### Selecting from crystals of space group P6/mmm that contain copper by formation energy

The formation energy should be 0.0648 eV/atom, within 0.0060 eV/atom. Candidates: 8 crystals of space group P6/mmm that contain copper, calculated in turn with PBEsol in VASP 6.6.1. From earlier calculations, the volume per atom of each candidate is known:

```
candidate  volume per atom (Å³)
LaCu5                    15.191
SrZn2Cu3                 16.354
LiCu5                    13.347
TaCu2                    13.358
NaLaCu10                 14.606
LuCu5                    13.994
CaCu5                    14.552
SrHfCu10                 14.223
```

In earlier results for crystals of space group P6/mmm that contain copper, volume per atom and formation energy mostly move in opposite directions: a larger volume per atom goes with a lower formation energy. The next candidate is chosen on that basis.

Starting with SrZn2Cu3: -0.1289 eV/atom.

To bring the value up, SrHfCu10 is chosen for its smaller volume per atom (14.223 Å³). Result: 0.0053 eV/atom.

The result is too low. Moving to a smaller volume per atom, TaCu2 at 13.358 Å³ gives 0.0284 eV/atom.

Too low, so a crystal with a smaller volume per atom is next: LiCu5 (volume per atom 13.347 Å³). It gives 0.0668 eV/atom.

This crystal is the one that was looked for, and the search ends.